The task is to find the biaxial strain in its plane at which MoO3 (single layer) has an ionisation energy of 8.926 eV, to within 0.009 eV. The calculations use LDA in Quantum ESPRESSO. The structures were not relaxed with the same method: that step was done earlier with PBEsol. Only the following settings are available for runs: 0, +0.75, +1.5 and +3 %.

A first calculation at +1.5 % yields 8.844 eV.

The first value lies below the target. To learn which way to move, we add a run at +0.75 %, giving 8.801 eV.

The linear estimate from the last two runs is about +2.93 %. The nearest setting we can use is +3 %, and it yields 8.929 eV.

We have reached the target of 8.926 eV within the tolerance, which ends the search.

Here is the full list of runs from this exercise, kept in the order of calculation.

| strain (%) | ionisation energy (eV) |
|---|---|
| 1.5 | 8.844 |
| 0.75 | 8.801 |
| 3 | 8.929 |